## Effective electron mass of ZrHfO4 (Pmmn) as a function of biaxial strain in the (001) plane

For ZrHfO4 (Pmmn), the biaxial strain in the (001) plane is sought at which the effective electron mass equals 0.96 mₑ, with a tolerance of 0.01 mₑ. The values are obtained from calculations with PBEsol in VASP. Calculations can be performed only at the following settings: -3, -2, -1 and 0 %.

The search begins at 0 %, where the result is 0.89 mₑ. At the limit of the range the value obtained was lower than required. The search therefore moves inward to -1 %, for which the calculation gives 0.92 mₑ.

A straight line through the last two runs reaches the target at about -2.3 %. The nearest available setting is -2 %, which gives 0.96 mₑ. This value lies within the tolerance, and the search concludes.